At what biaxial strain in the (0001) plane does the density of Ru (hcp) come to 12.45 g/cm³, within 0.03 g/cm³? Calculations with revPBE in SIESTA 5.4.2 will settle this. It is worth stating the constraint explicitly: the only settings available for runs are -3, -2, -1 and 0 %.

The first run, at 0 %, gives 12.05 g/cm³. The value so far is too low. Since stretching a crystal usually lowers its density, the next setting should lie on the side this indicates, and so we take -1 %, which gives 12.24 g/cm³. A linear estimate from the last two runs puts the target at roughly -2.1 %. The nearest setting is -2 %, which gives 12.43 g/cm³. That meets the tolerance, and we can stop after three runs.